The question here is which of 11 crystals of space group R-3c has a minimum direct gap of 3.772 eV, within 0.070 eV. The minimum direct gap is calculated one candidate at a time with PW91 in SIESTA 5.4.2.

The following table lists the formation energy of each candidate, taken from earlier calculations.

<table>
<tr><th>candidate</th><th>formation energy (eV/atom)</th></tr>
<tr><td>YAlO3</td><td>−3.426</td></tr>
<tr><td>Sr3LiTaO6</td><td>−3.096</td></tr>
<tr><td>AlGaO3</td><td>−2.391</td></tr>
<tr><td>LaLuO3</td><td>−3.521</td></tr>
<tr><td>AlBiO3</td><td>−2.125</td></tr>
<tr><td>LaScO3</td><td>−3.625</td></tr>
<tr><td>LaYO3</td><td>−3.529</td></tr>
<tr><td>Sr3LiSbO6</td><td>−2.558</td></tr>
<tr><td>Sr3LiNbO6</td><td>−3.027</td></tr>
<tr><td>LiNbO3</td><td>−2.654</td></tr>
<tr><td>AlInO3</td><td>−2.269</td></tr>
</table>

Earlier results for crystals of space group R-3c show that those with a higher formation energy mostly have a smaller minimum direct gap. This guides the choice of the next candidate.

Starting with AlInO3, we obtain a minimum direct gap of 1.870 eV. The result lies below the target. We therefore move to a lower formation energy and calculate YAlO3 (−3.426 eV/atom), which yields 5.066 eV. A straight line through the last two results places the target at a formation energy of about −2.958 eV/atom. The closest remaining candidate is Sr3LiNbO6 (−3.027 eV/atom), which gives 3.304 eV. Following a straight line through the last two results, the target should lie near a formation energy of −3.133 eV/atom. The closest remaining candidate, Sr3LiTaO6 at −3.096 eV/atom, gives 3.814 eV. It matches the target of 3.772 eV within the tolerance, and the search stops after four runs.